We searched for the biaxial strain in the (0001) plane that brought the Debye temperature of ScAlN2 (R-3m) to 1015 K, within 3 K, using PBEsol calculations in Quantum ESPRESSO. Runs could be carried out only at -2.4, -1.6, -0.8 and 0 %.

At 0 %, the first calculation gave 956 K. The opening run sat at one end of the range of settings, and its result was too low. That left settings on one side only, and the run at −0.8 % that followed gave 977 K.

The last two runs, joined by a straight line, pointed to about −2.25 %. The next run was therefore made at −2.4 %, the nearest available setting, and gave 1013 K. With this result inside the tolerance, the search was complete after three runs.